Which biaxial strain in the (010) plane gives ZrTi2N3 (Immm) a volume per atom of 10.70 Å³? The tolerance is 0.01 Å³. Runs with PET-OMat-S in UPET 0.3.1 settle this. Runs are available only at the following settings: -0.5, 0, +0.5 and +1 %.

Starting at 0 % gives a value of 10.55 Å³.
The result up to now is too low. The relevant fact is that stretching a crystal usually gives it more volume. This points toward +1 %. At +1 % the value is 10.70 Å³.
This value counts as a match for the target of 10.70 Å³. The search ends here.